For SiO2 (P3_221), the share of Si replaced by Ti is varied until the volume per atom comes within 0.300 Å³ of 17.778 Å³, with each setting calculated in VASP 6.6.1 at the PBE level. The available settings are limited to 0, 33.3, 66.7 and 100 %, and no runs are possible at other values.

Starting at 0 %, the first result is 13.430 Å³. With the first run made at a limit of the range and its value too low, settings on only one side are left for consideration. 66.7 % is selected next. The result is 17.966 Å³. This result is accepted as within the tolerance, and the search is concluded. For a result of exactly 17.778 Å³, interpolation between the runs gives a setting of approximately 63.9 %.